Question: for which pressure is the density of ZrHf3N2 (Amm2) equal to 11.85 g/cm³, within 0.05 g/cm³? I settle it with calculations at the PBEsol level in GPAW. I can only carry out calculations at 0, 5, 10, 15 and 20 GPa and at no other setting.

The first run, at 5 GPa, gives 12.14 g/cm³. So far the value is too high. From physics, pressure raises the density. I therefore continue with 0 GPa, and the result is 11.86 g/cm³. This satisfies the tolerance, so no further run is needed.